Which of 10 crystals of space group Cmmm that contain molybdenum has a Debye temperature of 313 K, within 6 K? We calculate the Debye temperature one candidate at a time with PBE in VASP. Known values of the volume per atom, taken from earlier calculations, are given for all candidates in the table.

| candidate | volume per atom (Å³) |
|---|---|
| WMoSi4 | 13.636 |
| WMo | 15.994 |
| TiMo | 15.943 |
| NbMo | 16.788 |
| NbMo3 | 16.310 |
| TaMo | 16.903 |
| Al4RuMo | 14.756 |
| AlMo | 15.322 |
| AgMo3 | 16.247 |
| TiMo3 | 15.882 |

Among crystals of space group Cmmm that contain molybdenum, a larger volume per atom has mostly gone with a lower Debye temperature in earlier results, and the search uses this as a guide.

1. We start with NbMo, which gives 369 K.
2. Above target, so we choose a larger volume per atom. TaMo (16.903 Å³) gives 312 K.

With this result, the crystal that was looked for is found after two runs.